PBE+SOC calculations in VASP are used to find the biaxial strain in the (001) plane that gives GaSb (zinc blende) a volume per atom of 30.0 Å³. A result within 0.1 Å³ counts as a match. The choice of setting is limited to -2, -1, 0, +1 and +2 %.

The search starts at +2 %. The result there is 30.7 Å³. A value that is too high calls for a change of setting. It is known that stretching a crystal usually gives it more volume. This points to +1 %. With +1 %, the value is 30.4 Å³. By a straight line through the last two results, the target lies at about -0.3 %. 0 % is the nearest setting that can be used. It gives 30.0 Å³. That is within the allowed distance from 30.0 Å³. The search is complete.